At which biaxial strain in the (001) plane does MgF2 (rutile) have a minimum direct gap of 6.96 eV, within 0.02 eV? The calculations below, done with PBE in VASP, answer this. The setup allows runs at -1.5, 0, +1.5 and +3 % and at no other settings.

I started at 0 %, which gives 6.85 eV.

The value is too low. With only one run the direction is unknown, so I tried -1.5 %, which gives 6.96 eV. That is within the tolerance of the target, so the search ends here.